The question is which of 12 single layers has a minimum direct gap of 1.03 eV, within 0.05 eV. The minimum direct gap is calculated with PBE in the unnamed code, one candidate at a time.

The mean nearest-neighbour distance for each candidate, from earlier calculations:

```
candidate      mean nearest-neighbour distance (Å)
ScNb2InSe4S4                                  2.51
Sc2Te3                                        2.89
GaSnBiSe4                                     2.82
NbReSeS3                                      2.43
ZrSeS                                         2.62
AgBiP2S6                                      2.19
Bi2As2Te2SeS3                                 2.67
ZnPb2O3                                       2.18
SbAsTe2Se                                     2.85
Sc3BiTe4Se2                                   2.84
Ba5SnO6                                       2.41
Co2Br3Cl3                                     2.32
```

Earlier results for single layers point to a rule that holds for most of them: a larger mean nearest-neighbour distance goes with a smaller minimum direct gap. The candidates were picked on that basis.

ScNb2InSe4S4 comes first. The calculation gives 0.20 eV. Since the value is too low, the next choice is AgBiP2S6, whose mean nearest-neighbour distance is smaller at 2.19 Å. The result is 2.03 eV. A linear estimate through the last two results puts the mean nearest-neighbour distance at about 2.36 Å. The nearest remaining crystal, Co2Br3Cl3 at 2.32 Å, gives 1.04 eV. This is the crystal in question. The search is finished after three runs.